Ionisation energy across films with (11-20) faces: search for a target value

I wanted to find which of 12 films with (11-20) faces has an ionisation energy of 4.7 eV, within 0.1 eV, calculating the ionisation energy for one candidate at a time with PBEsol in VASP.

Earlier calculations provide the band gap for all candidates. I list them here.

| candidate | crystal structure | film | band gap (eV) |
|---|---|---|---|
| MgZn2Te3(11-20) | P3m1 | 4.4 Å | 2.53 |
| Y2AlInN4(11-20) | P3m1 | 3.6 Å | 1.47 |
| MgSiO3(11-20) | R3c | 7.3 Å | 3.66 |
| NbCuO3(11-20) | R-3c | 5.1 Å | 1.65 |
| Cd2HgS3(11-20) | P3m1 | 4.1 Å | 1.75 |
| KSn2AsBr2(11-20) | P-6m2 | 6.3 Å | 0.22 |
| PbS(11-20) | P6_3mc | 4.1 Å | 1.54 |
| Hg2TeSe(11-20) | P3m1 | 11.2 Å | 0.49 |
| ZnSnTeSe(11-20) | R3m | 8.1 Å | 0.99 |
| BeGeAs2(11-20) | P3m1 | 9.5 Å | 0.45 |
| MgCdTe2(11-20) | R3m | 9.2 Å | 1.90 |
| ZnCd3Se2S2(11-20) | R3m | 8.2 Å | 1.63 |

Earlier results for films with (11-20) faces show that those with a larger band gap mostly have a higher ionisation energy. I use this to guide the choice.

My first calculation was for MgCdTe2(11-20). It gave 5.6 eV. To bring the value down, I picked ZnSnTeSe(11-20), with a smaller band gap (0.99 eV), and got 4.7 eV. With this result inside the tolerance, I have found the crystal, after two runs.